At which biaxial strain in the (001) plane does the maximum zone-centre phonon frequency without LO shift of AlN (rock salt) attain 557 cm⁻¹, within a tolerance of 6 cm⁻¹? This question is addressed by PBE calculations in Quantum ESPRESSO 7.5. Calculations could be carried out only at -3, -2, -1 and 0 %.

An initial calculation at 0 % yields 436 cm⁻¹. A result that is too low at the outermost setting leaves only one direction open. The subsequent run therefore used -1 %, for which the value was 477 cm⁻¹. A straight line through the last two runs reaches the target at approximately -3.0 %. The nearest available setting, -3 %, gives 560 cm⁻¹. With this result inside the tolerance, the search is complete after three runs in total.